Which biaxial strain in the (001) plane gives Ba2TiSnO6 (P4/mmm) a volume per atom of 13.750 Å³? A result within 0.010 Å³ counts as a hit. Runs are made with CHGNet 0.3.0+D3(BJ) in the chgnet package. Only a fixed set of settings is available. These are -0.5, 0, +0.5 and +1 %.

The first run is at 0 %. It gives 13.670 Å³. Our value is too low. It is known that stretching a crystal usually gives it more volume. This points to +0.5 % as the next setting. With +0.5 %, the value is 13.752 Å³. The result agrees with 13.750 Å³ within the tolerance. The search ends after two runs.